Tuning ZrTi2GeO8 (Cm) to a set lattice parameter b through the pressure

This entry searches for the pressure at which ZrTi2GeO8 (Cm) has a lattice parameter b of 3.7861 Å, within 0.0020 Å. All runs use PET-OMat-S in UPET 0.3.1. Runs are available only at 0, 2.5, 5 and 10 GPa.

First run: 0 GPa, giving 3.8361 Å.

Current value: too high. It is known that pressure usually shortens the lattice parameters. That points to 2.5 GPa, which gives 3.8211 Å.

A linear estimate from the last two runs puts the target at about 8.3 GPa. The next run is at 10 GPa, the nearest setting. Result: 3.7866 Å.

That is close enough to 3.7861 Å. Search done after three runs.